### Finding the biaxial strain in its plane that gives NbMoS4 (single layer) the wanted mean nearest-neighbour distance

The question is at which biaxial strain in its plane the mean nearest-neighbour distance of NbMoS4 (single layer) reaches 2.424 Å, within 0.001 Å. We answer it with PET-OMat-S calculations in UPET. The set of possible runs is limited to -2, -1, 0, +1 and +2 %.

Our first setting is −2 %, and it gives 2.422 Å. The current value is too low. It is known that stretching a crystal usually moves its atoms apart. Following that, the next setting is 0 %, with a result of 2.434 Å. We've bracketed the target between −2 % and 0 %. So we go to −1 %, between the two, and get 2.427 Å. Neither −2 % nor −1 % gives a result within the tolerance of the goal, even though 2.424 Å lies between them and they are neighbours. The closer one is −2 %, which gives 2.422 Å. Interpolating linearly between the two results, we would expect to reach the target at about −1.6 %.